### Crystals that contain bromine: locating a target effective electron mass

The task is to find a crystal with an effective electron mass of 0.259 mₑ, within 0.007 mₑ, among 8 crystals that contain bromine. The effective electron mass of each candidate is computed separately with SCAN in VASP. These calculations start from structures relaxed with PBE.

From earlier calculations, the candidates have the following band gap:

| candidate | structure | band gap (eV) |
|---|---|---|
| Cs2Sn2Br3Cl3 | Amm2 | 1.330 |
| PbBrF | P4/nmm | 2.922 |
| Ag3BrCl2 | Immm | 1.238 |
| Cs2SnPbBr3Cl3 | Pm | 1.663 |
| Cs2Pb2Br3Cl3 | Amm2 | 2.328 |
| Ag2SeBr6 | Fm-3m | 1.369 |
| K3BrCl2 | P-3m1 | 5.220 |
| Cs2Pb2I3Br3 | Pmmm | 1.643 |

Among crystals that contain bromine, a larger band gap mostly goes with a larger effective electron mass, according to earlier results. The search uses this rule.

A first calculation, for K3BrCl2, yields an effective electron mass of 0.388 mₑ. The value exceeds the target, so the choice moves to a smaller band gap. PbBrF (2.922 eV) gives 0.460 mₑ. The rule of thumb fails for PbBrF: its result is further from the target. The band gap does not account for everything, so the search goes on. To bring the value down, the next candidate is Ag3BrCl2, whose band gap is smaller at 1.238 eV. The result is 0.258 mₑ. This is the required crystal. The search took three runs.